We look for the biaxial strain in the (001) plane at which EuBi2BrO4 (P4/mmm) has a density of 8.03 g/cm³, within 0.02 g/cm³, using PET-OMat-S calculations in UPET. Calculations are available only at the following settings: -2.4, -1.2, 0, +1.2 and +2.4 %.

We start at −1.2 % and obtain 8.15 g/cm³.

The value so far is too high. Since stretching a crystal usually lowers its density, the next run moves to 0 %, which gives 8.02 g/cm³. With this value inside the tolerance, no further runs are needed.